# Tuning the lattice parameter b of PtIrRuMo3 (Amm2) through the pressure

At which pressure does the lattice parameter b of PtIrRuMo3 (Amm2) reach 2.7118 Å, within 0.0020 Å? Calculations with PBEsol in VASP 6.6.1 are used to find out. The accessible settings are limited to 0, 4, 8, 12 and 16 GPa.

At 0 GPa, the starting point, the result is 2.7452 Å. The current result is too high, and pressure usually shortens the lattice parameters. This points to 8 GPa as the next setting. The run there gives 2.7225 Å.

A linear estimate from the last two results puts the target near 11.8 GPa. The closest setting available, 12 GPa, gives 2.7125 Å. This meets the tolerance. The search is complete.

Below, the same runs appear in tabular form, earliest first.

| pressure (GPa) | b (Å) |
|---|---|
| 0 | 2.7452 |
| 8 | 2.7225 |
| 12 | 2.7125 |